## A target elastic constant C12 in crystals with the bcc structure

Here's the question. We have 14 crystals with the bcc structure. Which one has an elastic constant C12 of 39 GPa, within 7 GPa? We calculate the elastic constant C12 with PET-OMat-S in UPET 0.3.1, one candidate at a time.

Earlier calculations gave the mean nearest-neighbour distance for every candidate. The table lists them.

| candidate | mean nearest-neighbour distance (Å) |
|---|---|
| Sr | 4.119 |
| Nb | 2.875 |
| Ag | 2.855 |
| K | 4.558 |
| In | 3.300 |
| Ta | 2.873 |
| Tl | 3.442 |
| W | 2.759 |
| Ni | 2.414 |
| Sn | 3.301 |
| Mn | 2.449 |
| Mo | 2.737 |
| Cu | 2.487 |
| Cr | 2.468 |

Earlier results for crystals with the bcc structure show a pattern. Those with a larger mean nearest-neighbour distance mostly have a lower elastic constant C12. We use that to pick the next candidate.

Let's begin with Sr. We get 10 GPa.

Too low. So next we want a smaller mean nearest-neighbour distance. That's Tl, at 3.442 Å. It gives 23 GPa.

Put a straight line through the last two results. It puts the target at a mean nearest-neighbour distance of about 2.609 Å. Of those left, Cu comes closest, at 2.487 Å. It gives 149 GPa.

A linear estimate from the last two results says: mean nearest-neighbour distance near 3.321 Å. The nearest candidate left is Sn, with 3.301 Å. Result: 38 GPa.

So this is the crystal we were looking for.